The aim was to find, among 11 crystals that contain tellurium, a crystal whose formation energy equals -0.739 eV/atom to within 0.020 eV/atom. Each candidate was calculated in turn using PET-MAD-S 1.6+D3(BJ) in UPET. Values of volume per atom for each candidate, taken from earlier calculations, are listed below.

```
candidate     structure  volume per atom (Å³)
Bi3Te2Se           P3m1                  33.1
BiSb3Te3S3           Cm                  29.1
MoTeSe           Pmn2_1                  24.0
Bi2Sb2Te5Se          Cm                  33.0
MoTeSe              R3m                  22.7
Zn5Te3Se2           R3m                  25.7
Bi2Sb2Te5S         C2/m                  32.5
Bi2Sb2Te3Se3       C2/m                  30.8
LiGaTe2           I-42d                  29.2
MoTeS             P-3m1                  21.6
Mo4Te3S5             Pm                  20.7
```

For crystals that contain tellurium, previous calculations indicate that those with a larger volume per atom mostly also have a higher formation energy, and the next candidate was chosen on this basis. The search started with BiSb3Te3S3, yielding -0.216 eV/atom. To lower the value, a candidate with a smaller volume per atom was selected. Mo4Te3S5, with 20.7 Å³, gave -0.724 eV/atom. This crystal thus satisfies the target of -0.739 eV/atom and concludes the search.